The formation energy of crystals of space group Cm that contain lead and the search for a target value

Using PET-OMat-S in UPET, we calculate the formation energy of 12 crystals of space group Cm that contain lead one by one until a value of −0.6009 eV/atom, within 0.0500 eV/atom, is found.

The table below lists the mean nearest-neighbour distance of each candidate, as known from earlier calculations.

| candidate | mean nearest-neighbour distance (Å) |
|---|---|
| Ge2PbTe2Se | 2.775 |
| CdPbSeS | 2.666 |
| Si3Ge5Pb2 | 2.495 |
| SiSnPb8 | 2.895 |
| GeSnPb3 | 2.803 |
| Mg3SnPb2Se3S3 | 2.769 |
| Si3SnPbC3 | 2.022 |
| MgPb4SeS4 | 2.818 |
| Si4GeSnPbC5 | 1.989 |
| Si3Ge8Sn2Pb | 2.499 |
| Ba3SrPb4 | 3.413 |
| Si3Ge2Pb3C4 | 2.092 |

To guide the choice, we rely on earlier results for crystals of space group Cm that contain lead: in these, a larger mean nearest-neighbour distance is mostly found together with a lower formation energy. Our first calculation is for CdPbSeS, and the result is −0.5100 eV/atom. Too high. Following the rule of thumb, we move to a larger mean nearest-neighbour distance and calculate Ge2PbTe2Se (2.775 Å), which gives −0.2432 eV/atom. Contrary to the rule of thumb, Ge2PbTe2Se takes us further from the target. The mean nearest-neighbour distance evidently does not decide the matter alone, and we continue. To bring the value down, the next candidate is SiSnPb8, with a larger mean nearest-neighbour distance, namely 2.895 Å. Its result is 0.3067 eV/atom. With SiSnPb8 the value moves away from the target, which shows that the mean nearest-neighbour distance is not the only factor. We carry on with the search. We are above the target, so a crystal with a larger mean nearest-neighbour distance comes next. For Ba3SrPb4, with 3.413 Å, the value is −0.5774 eV/atom. This is close enough to the target of −0.6009 eV/atom, so this is the crystal we set out to find.